Finding the share of Ge replaced by Si that gives ZnGeO3 (R3c) the mean nearest-neighbour distance we want

We want the share of Ge replaced by Si at which the mean nearest-neighbour distance of ZnGeO3 (R3c) reaches 1.8260 Å, within 0.0040 Å, and we find it with HSE06 calculations in the unnamed code. Here the calculations cover 0, 25, 75 and 100 % and no other settings.

We begin with 25 %, which gives 1.8675 Å. We're above the target, but with a single run we can't tell which direction helps. So we run at 75 % and get 1.8263 Å. We now hit 1.8260 Å within the tolerance, which finishes the search after two runs.